This entry looks for a Young's modulus of 58 GPa, to within 10 GPa, among 12 crystals of space group C2/m that contain molybdenum, calculating one candidate at a time with SevenNet-0 in SevenNet.

Previous calculations give these mean nearest-neighbour distances for the candidates.

```
candidate   mean nearest-neighbour distance (Å)
WMoSi4                                   2.6057
TiMo2SnSe8                               2.5743
CrMo5N6                                  2.1331
Ti2V2WMo                                 2.6850
Ti2CuMo9                                 2.6894
MoP2                                     2.4019
HfW3Mo2N6                                2.1707
HfTi2MoO8                                1.9981
Zr2V2WMo                                 2.7917
WMo3N4                                   2.1651
W2MoSi6                                  2.6120
Hf2V2WMo                                 2.7774
```

Previous data on crystals of space group C2/m that contain molybdenum link a larger mean nearest-neighbour distance to a lower Young's modulus in most cases, and that steers which candidate comes next.

1. The search starts with WMo3N4, whose Young's modulus comes out at 362 GPa.
2. The result lies above the target, so the search moves to a larger mean nearest-neighbour distance. Hf2V2WMo, at 2.7774 Å, gives 74 GPa.
3. Above target, so the next pick is Zr2V2WMo, whose mean nearest-neighbour distance, 2.7917 Å, is larger. Result: 56 GPa.

Close enough to 58 GPa. This crystal is the one, found after three runs.